The aim is to find, among 12 crystals of space group Pm, a crystal whose formation energy is -0.70 eV/atom to within 0.02 eV/atom. Candidates are calculated one after another using PBE+D3(BJ) in GPAW.

The mean atomic mass of each candidate is already known and is listed below.

| candidate | mean atomic mass (u) |
|---|---|
| ZrHfTaNbS8 | 66.67 |
| ReW2MoSeS7 | 79.44 |
| Ta2ReMoTe4S4 | 106.89 |
| SbAsSeSI2 | 93.59 |
| W2Sn2SeS7 | 75.71 |
| V4Te2Se3S3 | 66.01 |
| Pt4TeSe6S | 117.82 |
| BiSb6AsSe12 | 98.11 |
| Mo4Te3Se5 | 96.79 |
| NbWMo2Te8 | 124.12 |
| Na2PH2Cl | 19.07 |
| TiSnP2I2 | 80.39 |

Previous calculations on crystals of space group Pm show that a higher formation energy is mostly found together with a higher mean atomic mass. The next candidate is chosen with this in mind.

TiSnP2I2 is calculated first. Its formation energy is -0.40 eV/atom. The result is too high, so a crystal with a lower mean atomic mass is taken next: V4Te2Se3S3, with a mean atomic mass of 66.01 u. It gives -0.70 eV/atom. This crystal therefore meets the requirement, and the search concludes after two runs.